### Searching among films with (001) faces that contain tin for a chosen surface energy

The task is to find which of 11 films with (001) faces that contain tin has a surface energy of 0.274 J/m², give or take 0.030 J/m². Each candidate is calculated in turn with SevenNet-l3i5, using SevenNet 0.13.0.

Here is the mean nearest-neighbour distance for each candidate, as found in earlier calculations.

\begin{tabular}{lrrr}
\hline
candidate & crystal structure & film & mean nearest-neighbour distance (Å) \\
\hline
GeSnO4(001) & P2\_1/c & 9.9 Å & 1.9025 \\
ZnSnO3(001) & C2/m & 15.3 Å & 1.9927 \\
SnTe(001) & rock salt & 16.0 Å & 3.0897 \\
Sn(001) & P6/mmm & 9.7 Å & 3.0820 \\
NiSn(001) & Pnma & 8.7 Å & 2.5476 \\
BaAg2SnS4(001) & I222 & 8.3 Å & 2.5347 \\
SnO2(001) & Fd-3m & 6.7 Å & 2.0898 \\
SnSb(001) & rock salt & 12.2 Å & 2.9777 \\
CuAuSn2(001) & Pnnm & 6.4 Å & 2.7045 \\
CdSnO3(001) & C2/m & 21.1 Å & 2.0847 \\
AuSn4(001) & Ccce & 6.7 Å & 2.7848 \\
\hline
\end{tabular}

The choice of candidates is guided by what earlier results show for films with (001) faces that contain tin: a larger mean nearest-neighbour distance usually comes with a lower surface energy. We start with SnTe(001). Its surface energy is 0.171 J/m². Since the value falls short, the search moves to Sn(001), whose mean nearest-neighbour distance of 3.0820 Å is smaller. It gives 0.215 J/m². This is too low, so the next candidate should have a smaller mean nearest-neighbour distance: AuSn4(001), with 2.7848 Å. It gives 0.260 J/m². That result lies within the tolerance, which makes this crystal the one being sought. The search ends after three runs.